Among 16 tellurium vacancies in crystals that contain sulfur, which one has a defect formation energy equal to 2.413 eV, to within 0.040 eV? We answer this by calculating the defect formation energy of candidates in turn, using rev-vdW-DF2 in VASP. Earlier calculations have provided the outward shift of the neighbours for every candidate. These are collected in the following table.

| candidate | crystal structure | defect | mean outward shift of neighbours (Å) |
|---|---|---|---|
| Mo2TeS3 | P3m1 | Te vacancy, cell of 23 atoms | -0.07 |
| W2Mo2Te7S | Pm | Te vacancy (site 6 of 7), cell of 23 atoms | -0.08 |
| MgSnTeS | R3m | Te vacancy, cell of 27 atoms | -0.09 |
| TaMoTe2S2 | P-6m2 | Te vacancy, cell of 23 atoms | -0.20 |
| W3MoTe4S4 | P3m1 | Te vacancy (site 2 of 4), cell of 35 atoms | -0.19 |
| WMoTeS3 | P3m1 | Te vacancy, cell of 23 atoms | -0.07 |
| W2TeSe2S | P3m1 | Te vacancy, cell of 23 atoms | -0.12 |
| Mo4Te3Se3S2 | P3m1 | Te vacancy (site 2 of 3), cell of 35 atoms | -0.06 |
| WMoTe2S2 | P3m1 | Te vacancy (next to 3 Mo), cell of 23 atoms | -0.05 |
| Mo4Te7S | P3m1 | Te vacancy (site 3 of 7), cell of 35 atoms | 0.14 |
| Mo4Te5S3 | Pm | Te vacancy (site 1 of 5), cell of 23 atoms | -0.05 |
| Mo4Te6SeS | Pm | Te vacancy (site 3 of 6), cell of 23 atoms | -0.04 |
| Mo4Te5SeS2 | Pm | Te vacancy (site 4 of 5), cell of 23 atoms | -0.03 |
| GeSnTeS | R3m | Te vacancy, cell of 27 atoms | -0.05 |
| Ga8Te2Se3S3 | P1 | Te vacancy (site 2 of 2), cell of 31 atoms | -0.32 |
| Ge4TeSe2S | Pm | Te vacancy, cell of 31 atoms | -0.56 |

In earlier results for tellurium vacancies in crystals that contain sulfur, those with a larger outward shift of the neighbours have mostly had a higher defect formation energy, so we choose candidates with this in mind. For the first candidate, the Te vacancy in WMoTe2S2, we obtain a defect formation energy of 2.200 eV. The target has not been reached, and so the next choice is the Te vacancy in Mo4Te5SeS2, with a larger outward shift of the neighbours (-0.03 Å). This gives 2.395 eV. So this is the crystal we were seeking, and no further candidates need be examined.